At which strain along [0001] under uniaxial stress does the band gap of Al2GaInN4 (P3m1) come to 1.06 eV, within 0.02 eV? Calculations with PBE in CP2K answer this. Results are available for 0, +1, +2 and +3 %, and nowhere in between.

The search opens with a run at 0 %, which gives 1.19 eV. A first run at the edge of the range gave a value that was too high. Because settings remain on one side only, +2 % is tried next. It gives 1.00 eV. A straight line through the last two runs reaches the target at about +1.4 %. The nearest available setting is +1 %, which gives 1.10 eV. Although the target of 1.06 eV lies between the results for +1 % and +2 %, no available setting reaches it within the tolerance. These two settings are neighbours. The closest result belongs to +1 %, at 1.10 eV, and interpolating linearly gives about +1.4 % for the target.